Using Quantum ESPRESSO 7.5 with PBEsol, the band gap is calculated for one of 10 crystals of space group Imm2 after another, until one comes within 0.070 eV of 1.425 eV. For each candidate, the formation energy is known from earlier calculations:

| candidate | formation energy (eV/atom) |
|---|---|
| AlInCu2O4 | -1.5944 |
| HfNbVN3 | -1.4318 |
| Ag4Au4Sn | -0.0625 |
| MgZn4Se4S | -0.8008 |
| CsTlP2S6 | -0.5331 |
| SrTi2PbO6 | -2.8374 |
| Ga2InSb2As | -0.1310 |
| Cu2GeSe2S | -0.2574 |
| Al3Ga2Sb5 | -0.1186 |
| Ga7As2P3N2 | -0.2382 |

Among crystals of space group Imm2, a higher formation energy has mostly gone with a smaller band gap in earlier results. That is a useful guide for picking the next candidate. The search starts with Al3Ga2Sb5, which gives 0.766 eV. That is too low, so the next candidate has a lower formation energy: MgZn4Se4S, with -0.8008 eV/atom. It gives 1.458 eV. This is the crystal that was being looked for, so the search ends here.